## Finding a crystal with a set effective hole mass among crystals of space group P1

Which of these 12 crystals of space group P1 has an effective hole mass of 0.52 mₑ, to within 0.07 mₑ? We work through them one at a time with LDA in VASP 6.6.1. Before starting, it helps to have the band gap of each candidate at hand. These values come from earlier calculations:

| candidate | band gap (eV) |
|---|---|
| TaGaO4 | 3.98 |
| ScAl6Ga3In2P12 | 1.44 |
| Zn4SiGe3N8 | 2.46 |
| Zr2HfTiO8 | 2.83 |
| Si9Ge3N16 | 4.07 |
| GeSeS | 1.31 |
| HfSi2GeN4O2 | 3.54 |
| SrCa3Zn2W2O12 | 3.01 |
| ScAlGa2In2N6 | 1.95 |
| AlInCu2SeS3 | 0.70 |
| Ba4Se3S5 | 0.93 |
| Si2GeN4 | 3.86 |

Among crystals of space group P1, a larger band gap mostly goes with a larger effective hole mass, according to earlier results. This tells us where to look first. For HfSi2GeN4O2, the first candidate, the effective hole mass is 2.15 mₑ. That is too high, so next we take a crystal with a smaller band gap: GeSeS, whose band gap is 1.31 eV. It gives 0.41 mₑ. A linear estimate from the last two results points to a band gap of about 1.45 eV. The closest remaining candidate is ScAl6Ga3In2P12, at 1.44 eV. It gives 0.44 mₑ. The result is below the target. We move to a larger band gap and pick ScAlGa2In2N6 (1.95 eV), which gives 2.08 mₑ. End of search, four runs in total. To reach 0.52 mₑ, the crystal would need a band gap between 1.44 eV and 1.95 eV, as both the results and the search rule indicate. None of the remaining untried candidates lies there. The closest value we obtained was 0.44 mₑ, for ScAl6Ga3In2P12.